For LaZn5 (P6/mmm), the share of Zn replaced by Pt is sought at which the volume per atom equals 18.285 Å³ to within 0.040 Å³. The runs use PBEsol in VASP. Calculations can be done at 0, 40, 60, 80 and 100 % and at no other setting.

A first calculation at 40 % yields 17.704 Å³.

Too low as it stands, the result leaves the direction open, so a second run is made at 60 %, giving 17.722 Å³.

The last step went the right way but not far enough, so the next run is at 80 %, further on. It gives 17.896 Å³.

Since the last step fell short, the next run goes further, to 100 %, and gives 18.258 Å³.

With this value the target of 18.285 Å³ is met, and no further run is needed.

Every run described above is included in the table below, which keeps the order in which the runs were made.

| share replaced (%) | volume per atom (Å³) |
|---|---|
| 40 | 17.704 |
| 60 | 17.722 |
| 80 | 17.896 |
| 100 | 18.258 |